At what strain along [010] under uniaxial stress does the mean nearest-neighbour distance of Si5Ge3 (Cmm2) reach 2.3897 Å, within 0.0006 Å? Calculations with MACE-MPA-0 in MACE 0.3.16 answer this. No setting other than -1.6, -0.8, 0, +0.8 and +1.6 % is open for a run.

The first calculation is done at 0 %. It gives 2.3880 Å. So far the result is too low. Since stretching a crystal usually moves its atoms apart, the search moves to +0.8 %. The value there is 2.3898 Å. The search ends here, after two runs. The result is within the tolerance. Interpolating between runs gives about +0.756 % for exactly 2.3897 Å.